Using VASP 6.6.1 with LDA, runs for TaVSiC (R3m) at different values of strain along [0001] under uniaxial stress are made until the volume per atom comes within 0.006 Å³ of 12.468 Å³. Runs can be done at -2, -1, 0, +1 and +2 % only.

A first run is made at 0 % and gives 12.433 Å³.

Current result is too low, and stretching a crystal usually gives it more volume. That points to +1 %, which comes out at 12.465 Å³.

Close enough to 12.468 Å³. Done after two runs.